### Mean nearest-neighbour distance of LaYAl2O6 (P4/mmm) as a function of pressure

At which pressure does the mean nearest-neighbour distance of LaYAl2O6 (P4/mmm) reach 1.998 Å, within 0.003 Å? Calculations with MACE-MPA-0+D3(BJ) in MACE 0.3.16 answer this. The runs are limited to 0, 5, 10 and 20 GPa.

The first run, at 20 GPa, gives 1.960 Å.
So far the result is too low. Since pressure usually brings the atoms closer together, the next run uses 5 GPa. The result is 1.999 Å.
The tolerance is met, so the search ends. It took two runs in total.